The question addressed here is the share of P replaced by As needed for the extinction coefficient at 589 nm of MgP4 (P2_1/c) to reach 0.10 within 0.01. It is answered by HSE06 calculations run in VASP. Calculations are available only at 0, 12.5, 50, 75 and 100 %.

A first calculation at 50 % yields 0.18.

This is too high, and a single run does not show which direction lowers it, so a second run is made at 100 %. It gives 0.37.

A straight line through the previous two results crosses the target at about 29 %. Taking the nearest available setting, 12.5 %, yields 0.10.

This satisfies the tolerance around the target 0.10, and the search concludes after three runs.